Suppose we need a crystal with an elastic constant C33 of 301.92 GPa, within 20.00 GPa, and we have 9 crystals of the WC type to choose from. The elastic constant C33 is calculated with SevenNet-l3i5 in SevenNet, one candidate at a time.

We can draw on earlier calculations here, since they give the mean nearest-neighbour distance of every candidate. The table that follows summarizes them.

```
candidate  mean nearest-neighbour distance (Å)
MoN                                     2.1935
TiN                                     2.1591
CuRh                                    2.6313
CoPt                                    2.6629
CoCu                                    2.5023
CoAg                                    2.7119
LiPd                                    2.6433
CoRh                                    2.5692
AgMo                                    2.7829
```

To choose among the candidates, we rely on earlier results for crystals of the WC type. In those, a larger mean nearest-neighbour distance has mostly been accompanied by a lower elastic constant C33.

We begin with MoN, whose elastic constant C33 comes out as 674.41 GPa.

This is too high, so we next try a crystal with a larger mean nearest-neighbour distance: CoCu, whose mean nearest-neighbour distance is 2.5023 Å. It gives 396.00 GPa.

From a linear estimate based on the last two results, the target lies at a mean nearest-neighbour distance of about 2.6066 Å. Among those left, CuRh is nearest (2.6313 Å) and gives 302.90 GPa.

So this is the crystal we were looking for, with a result close enough to 301.92 GPa. The search took three runs.